# A target minimum direct gap among crystals of four elements

The question here is which of 10 crystals of four elements has a minimum direct gap of 5.0 eV, within 0.1 eV. The minimum direct gap is calculated for one candidate at a time with PBEsol in VASP 6.6.1.

For each candidate, the mean nearest-neighbour distance is known from previous calculations. The values are as follows.

```
candidate           mean nearest-neighbour distance (Å)
ZnAlGaO4 (Imma)                                    1.94
LaMgInO4 (I4mm)                                    2.01
MgCdSi2P4 (I-4)                                    2.32
Rb2KNb3O9 (P3m1)                                   2.07
Li4SiGeS6 (P1)                                     2.22
ZnCu2SiS4 (Pmn2_1)                                 2.19
AlIn3Cu4O8 (C2/m)                                  1.90
ZnHgPbS3 (P3m1)                                    2.48
SrHfSi3O9 (P-6c2)                                  1.73
Li2TiGeO5 (P4/nmm)                                 1.81
```

The choice is guided by earlier results for crystals of four elements, where the minimum direct gap is mostly smaller when the mean nearest-neighbour distance is larger. Beginning with Li4SiGeS6, the workflow obtains a minimum direct gap of 2.7 eV. This is too low, so the next candidate should have a smaller mean nearest-neighbour distance. The choice is Li2TiGeO5, whose mean nearest-neighbour distance is 1.81 Å, and it gives 3.9 eV. Since the result lies below the target, a crystal with a smaller mean nearest-neighbour distance is taken next: SrHfSi3O9, at 1.73 Å, which gives 5.0 eV. Since the result lies within the tolerance around the target of 5.0 eV, this crystal is the one sought, and the search is complete.